The question here is at which pressure the density of H2C3S2 (P2_1/c) reaches 1.83 g/cm³, within 0.02 g/cm³. Calculations with PET-MAD-S 1.6+D3(BJ) in UPET answer it. Keep in mind that we can only run the calculations at 0, 1.5, 3, 4.5 and 6 GPa, so the answer has to be one of those settings.

I started at 3 GPa, which gives 2.11 g/cm³.

The current result is too high, and pressure raises the density. Putting those two together, the next setting to try was 1.5 GPa. It gave 1.99 g/cm³.

A straight line through the last two runs reaches the target at about -0.5 GPa. The nearest setting available is 0 GPa, which gives 1.83 g/cm³.

This is close enough to the target of 1.83 g/cm³, and the search ends after three runs.

For reference, here is every run in the order it was done.

```
pressure (GPa)  density (g/cm³)
3                          2.11
1.5                        1.99
0                          1.83
```